## Finding a crystal with a chosen maximum zone-centre phonon frequency without LO shift among crystals of space group P-4m2

Among 8 crystals of space group P-4m2, one with a maximum zone-centre phonon frequency without LO shift of 183 cm⁻¹ is wanted. Results within 20 cm⁻¹ count as a match. The maximum zone-centre phonon frequency without LO shift comes from MACE-MPA-0 calculations in MACE, done for one candidate after another. Earlier calculations provide the mean nearest-neighbour distance of all candidates. These values are listed below.

| candidate | mean nearest-neighbour distance (Å) |
|---|---|
| MgZn3O4 | 1.9988 |
| HfGe2SnO8 | 1.9413 |
| Al2GaIn3Sb6 | 2.7389 |
| La2ZnNiSb4 | 2.9527 |
| Ba3Sr2Bi3 | 3.6128 |
| Mn2Ni3Au3 | 2.6785 |
| AlSbP2 | 2.4572 |
| AlInB2N4 | 1.7441 |

Among crystals of space group P-4m2, a larger mean nearest-neighbour distance mostly goes with a lower maximum zone-centre phonon frequency without LO shift. This is known from earlier results. It helps us choose the next candidate. First, Ba3Sr2Bi3 is calculated. The result is 106 cm⁻¹. The value lies below the target. A crystal with a smaller mean nearest-neighbour distance is therefore next. This is La2ZnNiSb4, at 2.9527 Å. The result is 172 cm⁻¹. This crystal meets the target. No further candidates need to be checked.